The target is a change in volume per atom of -1.075 % ± 0.100 % for PdTe2 (Pa-3). The required pressure is found from PBEsol runs in VASP. The accessible settings are restricted to 1, 2, 3 and 4 GPa.

The run at 3 GPa returns -2.955 %. Too low, but the trend is not yet known. A second run at 4 GPa yields -3.835 %. A straight line through the last two runs reaches the target at about 0.9 GPa. The nearest available setting, 1 GPa, gives -1.044 %. This satisfies the tolerance, and the search is complete after three runs.